Using PBE in VASP, I searched for the share of Ni replaced by Co at which Fe2Ni3 (Immm) has a net spin moment per atom of 1.80 μB, to within 0.03 μB. The available runs cover 0, 33.3, 66.7 and 100 % and nothing in between.

Starting at 100 %, I obtain 2.11 μB.

My first run used a setting at one end of the available range, and the value came out too high. That left only the settings on one side. I ran 66.7 % next, and it gave 1.80 μB.

That is within the tolerance, so I ended the search here after two runs.